Calculations with PET-OMat-S in UPET 0.3.1 are used to find the biaxial strain in the (100) plane at which the volume per atom of GeBiSbTe4 (P2/m) equals 31.390 Å³ within 0.020 Å³. Only the settings 0, +1, +2 and +3 % are available for calculation, and no values in between can be run.

Starting at 0 %, the result is 31.114 Å³. It is known that stretching a crystal usually gives it more volume. Because the current value is too low, the next run used +1 % and obtained 31.249 Å³. By a straight line through the last two runs, the target lies at about +2.0 %. Taking the nearest setting, +2 %, the result is 31.385 Å³. That result is within the tolerance, and the search stops after three runs.